## Determination of the share of Cl replaced by Br at which LiCl (rock salt) attains a target mean nearest-neighbour distance

The share of Cl replaced by Br at which the mean nearest-neighbour distance of LiCl (rock salt) reaches 2.6766 Å, within 0.0090 Å, was sought by calculations at the PBEsol level with SIESTA 5.4.2. Only the settings 0, 25, 50, 75 and 100 % can be used for the runs.

At 50 %, a value of 2.6352 Å was obtained in the first run. The first value lies below the target. To establish which way to proceed, a second run was carried out at 25 %. The result was 2.5919 Å.

Drawing a straight line through the last two points yields about 74 % for the target. The next run was therefore performed at 75 %, giving 2.6802 Å. The target of 2.6766 Å is thus met within the tolerance, and the search is ended after three runs.